### Tuning the band gap of Si3N4 (P6_3/m) by strain along [11-20] under uniaxial stress

The aim is to find the strain along [11-20] under uniaxial stress at which the band gap of Si3N4 (P6_3/m) reaches 4.077 eV, within 0.007 eV. This is determined with LDA calculations in CP2K 2026.2. Runs are available at -2.25, -1.5, -0.75 and 0 % and at no intermediate or further settings.

Starting at 0 %, the calculated value is 4.121 eV.

The first run used a setting at one end of the available range, and the result was too high. Only settings on one side are therefore left, and -0.75 % was run next. It gave 4.082 eV. This meets the target within the tolerance. The search stops here, with two runs made in total.